Among 12 crystals that contain zinc, we search for one with an effective electron mass of 0.262 mₑ, within 0.010 mₑ. Candidates are calculated one at a time with LDA in SIESTA. The calculations use structures relaxed with PBE.

Earlier calculations provide the band gaps below for the candidates.

\begin{tabular}{lrr}
\hline
candidate & structure & band gap (eV) \\
\hline
MgZnGe2O6 & Pmc2\_1 & 2.093 \\
ZnIn2Se4 & I-42m & 0.652 \\
HfZnF6 & Fm-3m & 6.436 \\
Sc2ZnO4 & spinel & 2.926 \\
MgZn2O3 & Cm & 1.487 \\
ZnSnO3 & R-3 & 1.229 \\
MgZnGa4O8 & F-43m & 2.586 \\
Li2Zn2AsP & R3m & 0.869 \\
Zn4Si3GeN8 & P1 & 2.840 \\
MgZnGe2O6 & R3 & 2.654 \\
MgZnSn2O6 & Pmc2\_1 & 1.314 \\
MgHf2ZnO6 & Pmc2\_1 & 3.523 \\
\hline
\end{tabular}

For crystals that contain zinc, earlier results show band gaps and effective electron masses rising together in most cases, and the choice of candidates follows this.

MgZn2O3 comes first and gives 0.219 mₑ.

The result is too low. Next is MgZnGa4O8, whose band gap is larger (2.586 eV), giving 0.243 mₑ.

A straight line through the last two results puts the target at a band gap of about 3.456 eV. Of those left, MgHf2ZnO6 comes nearest (3.523 eV) and gives 0.421 mₑ.

A linear estimate from the last two results gives a band gap of about 2.686 eV. The closest remaining candidate, MgZnGe2O6 (R3) at 2.654 eV, yields 0.258 mₑ.

This is within tolerance of the target, 0.262 mₑ, so this crystal is the one sought. The search took four runs.